Dependence of the density of states near the Fermi level of MnZn (CsCl type) on the thickness of a film with (110) faces

The question here is which thickness of a film with (110) faces gives MnZn (CsCl type) a density of states near the Fermi level of 0.75 states/eV per atom, within 0.02 states/eV per atom. It is answered by a series of WC calculations in FLEUR. The atomic positions and cell shapes were optimized in advance with another method, PBE. Calculations are available only at the settings 4.2, 8.5, 12.7 and 17 Å.

The initial run is made at 17 Å and gives 0.70 states/eV per atom.
The result of the first run, made at an end of the range, is too low. Only settings on one side are left, and 12.7 Å comes next, giving 0.76 states/eV per atom.
This is close enough to the target of 0.75 states/eV per atom, and the search stops.